### Tuning the lattice parameter b of GaAlSb2 (P-4m2) by share of Ga replaced by In

The question is at which share of Ga replaced by In the lattice parameter b of GaAlSb2 (P-4m2) reaches 6.2448 Å, within 0.0100 Å. We answer it with PET-OMat-S+D3(BJ) calculations in UPET. Keep in mind that the calculations are available at 0, 33.3, 66.7 and 100 % and at no other settings.

A first calculation at 33.3 % returns 6.2173 Å.

This falls short of the target, but the direction of change is not yet known. A run at 66.7 % gives 6.2862 Å.

The target of 6.2448 Å is bracketed by 33.3 % and 66.7 %, two neighbouring settings, and no available setting hits it within the tolerance. We report 33.3 % as the closest, at 6.2173 Å. Drawing a straight line between the two results gives a crossing at about 47 %.